### Target effective electron mass within crystals that contain zinc: candidate search

The search covers 9 crystals that contain zinc, with a target effective electron mass of 0.166 mₑ and a tolerance of 0.010 mₑ. Calculations are made with PBEsol in VASP 6.6.1, one candidate at a time. The band gap of each candidate is known from earlier calculations and is listed below.

\begin{tabular}{lrr}
\hline
candidate & structure & band gap (eV) \\
\hline
Zn3CdSiSnO8 & R3m & 1.024 \\
Zn2PI & R3m & 0.785 \\
MgZn3Cd2O6 & R3 & 0.607 \\
ZnAl2Se4 & I-4 & 2.201 \\
MgZn5O6 & P31m & 1.093 \\
RbZnCl3 & P6\_3/mmc & 4.088 \\
Hf2ZnCdO6 & R3 & 3.333 \\
Rb2MgZnF6 & P4/mmm & 4.428 \\
ZnS & zinc blende & 2.087 \\
\hline
\end{tabular}

In choosing among the candidates, use is made of the observation that, for crystals that contain zinc, a larger band gap mostly goes with a larger effective electron mass.

The first candidate is RbZnCl3, with an effective electron mass of 0.376 mₑ.

Too high. A smaller band gap is chosen next, that of ZnS (2.087 eV), which yields 0.168 mₑ.

This crystal is therefore the one that was sought, and the search ends.